Calculations with HSE06 in the unnamed plane-wave code are carried out on 10 crystals that contain sulfur, one at a time, to find one with a volume per atom of 22.852 Å³, within 0.300 Å³. Each candidate is listed below together with its mean atomic mass, which is already known.

```
candidate	structure	mean atomic mass (u)
WS2	R3m	82.7
CdS	zinc blende	72.2
PbS	WC type	119.6
Na2S	antifluorite	26.0
CdHgS2	P-4m2	94.3
ZnS	zinc blende	48.7
Sn2TeS	P4/mmm	99.3
ZrS2	CdI2 type	51.8
MoS2	P6_3/mmc	53.4
PbS	rock salt	119.6
```

For crystals that contain sulfur, previous results indicate that the volume per atom is mostly larger where the mean atomic mass is higher. The next candidate is chosen on this basis.

1. PbS (WC type) is taken as the first candidate. The calculated volume per atom is 26.887 Å³.
2. This is too high, so a crystal with a lower mean atomic mass is chosen next: CdHgS2, with a mean atomic mass of 94.3 u. It gives 25.714 Å³.
3. A straight line through the last two results places the target at a mean atomic mass of about 32.6 u. Of the remaining candidates, Na2S comes closest, at 26.0 u, and gives 23.012 Å³.

With this result the search is complete after three runs. The crystal matches 22.852 Å³ within the tolerance.